Among crystals with the Heusler structure that contain silver: a crystal with a specified minimum optical phonon frequency

The aim is to find, among 9 crystals with the Heusler structure that contain silver, one with a minimum optical phonon frequency of 130.61 cm⁻¹, to within 2.00 cm⁻¹. The minimum optical phonon frequency is calculated with PBEsol in the unnamed code, one candidate at a time.

Below is the bulk modulus of each candidate, taken from earlier calculations.

```json
[
  {"candidate": "Al2CoAg", "bulk modulus (GPa)": 148.3},
  {"candidate": "AgRu2W", "bulk modulus (GPa)": 277.2},
  {"candidate": "AlCu2Ag", "bulk modulus (GPa)": 138.9},
  {"candidate": "In2NiAg", "bulk modulus (GPa)": 103.0},
  {"candidate": "Ni2AgGe", "bulk modulus (GPa)": 175.0},
  {"candidate": "AgPd2Sn", "bulk modulus (GPa)": 155.7},
  {"candidate": "Al2NiAg", "bulk modulus (GPa)": 141.9},
  {"candidate": "Cu2AgRh", "bulk modulus (GPa)": 177.1},
  {"candidate": "Ni2AgSn", "bulk modulus (GPa)": 158.9}
]
```

The choice is guided by earlier results for crystals with the Heusler structure that contain silver: where the bulk modulus is higher, the minimum optical phonon frequency is mostly higher too. Starting with In2NiAg, the calculated minimum optical phonon frequency is 80.91 cm⁻¹. As the value is below the target, Ni2AgGe is chosen next for its higher bulk modulus of 175.0 GPa. It yields 157.50 cm⁻¹. Drawing a straight line through the last two points gives a bulk modulus of roughly 149.7 GPa. Nearest among the rest is Al2CoAg (148.3 GPa), yielding 129.51 cm⁻¹. That matches the target of 130.61 cm⁻¹ within the tolerance, so this is the crystal looked for, found after three runs.